This run series determines the share of Se replaced by S at which the lattice parameter c of LiIn2BiSe2 (I-4m2) reaches 17.964 Å, within 0.040 Å. Each run is a PET-OMAD-S calculation in UPET. Only the settings 0, 25, 50, 75 and 100 % are available for runs.

Run one uses 75 %. It yields 17.675 Å. The value is too low. One run is not enough to know which way to go. A second run at 25 % provides this. It gives 18.120 Å. A linear estimate from the last two runs puts the target near 43 %. The closest setting that can be used is 50 %. It gives 17.969 Å. The target of 17.964 Å is reached within the tolerance. The search stops after three runs.